This search seeks the share of Co replaced by Ir for which Co3PdSi8 (Cmmm) has a lattice parameter a of 7.87 Å, with a tolerance of 0.02 Å. Each run is an LDA calculation performed in the unnamed plane-wave code. Calculations are available only at the following settings: 0, 33.3, 66.7 and 100 %.

Starting at 0 %, one obtains 7.57 Å. The initial calculation was made at an extreme setting and produced a value below the target. This leaves only settings on one side, and the search proceeds to 33.3 %, for which the result is 7.84 Å.

Although the change was in the right direction, the target was not reached. Continuing to 66.7 % yields 7.92 Å. Although 7.87 Å lies between the results for 33.3 % and 66.7 %, which are adjacent among the available settings, neither result falls within the tolerance. Of the two, 33.3 % comes closest, with 7.84 Å. Interpolating linearly gives an estimate of about 46 %.